Which of 15 crystals of space group I-4 has a formation energy of -3.27 eV/atom, within 0.09 eV/atom? Calculations in the unnamed plane-wave code with r2SCAN answer this, one candidate after another. The following table lists the volume per atom of the candidates. Each value is taken from earlier calculations.

\begin{tabular}{lr}
\hline
candidate & volume per atom (Å³) \\
\hline
CsAs4F13 & 16.9 \\
ZnCdSi2Bi4 & 32.1 \\
MgCdPb2P4 & 26.8 \\
ZnCuAgGeS4 & 20.0 \\
InCu2BS4 & 17.5 \\
AlAgSiS4 & 22.1 \\
ZnGePbSe4 & 29.8 \\
Al2CuAgTe4 & 29.0 \\
Ga2CuAgSe4 & 23.3 \\
Zn4BeSe5 & 21.5 \\
MgCdPb2As4 & 29.6 \\
Zr2NbVO8 & 10.9 \\
MgCdPb2Sb4 & 36.5 \\
ZnAu2GeTe4 & 29.9 \\
BeCu2GeSe4 & 20.3 \\
\hline
\end{tabular}

Among crystals of space group I-4, a larger volume per atom mostly goes with a higher formation energy. Earlier results show this. We use it to choose the next candidate.

1. Al2CuAgTe4 is the first candidate. It gives a formation energy of -0.43 eV/atom.
2. This result is too high. A crystal with a smaller volume per atom is tried next. That is Zr2NbVO8, with a volume per atom of 10.9 Å³. It gives -3.24 eV/atom.

This is within the tolerance of the target. This crystal is the one we were looking for.